Task: find the biaxial strain in the (0001) plane that gave RbLaAsCl (R3m) a strain normal to the plane of 0.482 %, to within 0.090 %. The calculations were done with PBE+D3(BJ) in CP2K. Runs could be carried out only at -1, -0.5, +0.5 and +1 %, so the search was restricted to these settings.

The search started with a run at -1 %, which gave 0.866 %. Given a value that was too high, and given that a crystal that is stretched in a plane usually gets thinner across it, the search moved to -0.5 %. The calculation returned 0.431 %. This fell within the tolerance, so the search was complete after two runs. Had we wanted exactly 0.482 %, interpolation between the runs suggested a setting of about -0.559 %.